Using r2SCAN in VASP, the density of 10 crystals of space group P3m1 is calculated one candidate at a time until one lies within 0.4 g/cm³ of 4.2 g/cm³. The known mean atomic mass of the candidates is as follows.

```
candidate    mean atomic mass (u)
VGe2B                       51.75
Al2B4PN5                    16.52
TiTa3C2                    102.46
Al2InBi3                   132.62
Mg2Zn4Se3S3                 53.60
V3Pd3Pt2Ge2                100.75
Ga3SbAs4                    78.83
SrMg2AsP                    48.43
Si7Ge                       33.65
CoPtMo2                    111.48
```

Among crystals of space group P3m1, a higher mean atomic mass has mostly gone with a higher density in earlier results, and the search uses this as a guide. We start with Al2B4PN5, which gives 3.2 g/cm³. The result falls short of the target. The next candidate therefore has a higher mean atomic mass: Si7Ge (33.65 u), which gives 2.7 g/cm³. Contrary to the rule of thumb, Si7Ge lies further from the target. The mean atomic mass alone does not decide the result, and the search goes on. Being below the target, this calls for a higher mean atomic mass. SrMg2AsP, at 48.43 u, gives 3.3 g/cm³. A straight line through the last two results puts the target at a mean atomic mass of about 70.60 u. Of the remaining candidates, Ga3SbAs4 comes nearest (78.83 u) and gives 5.1 g/cm³. A linear estimate from the last two results places the target near a mean atomic mass of 63.63 u. The closest remaining candidate is Mg2Zn4Se3S3, at 53.60 u, with 4.0 g/cm³. With a result inside the tolerance, this is the crystal sought, found after five runs.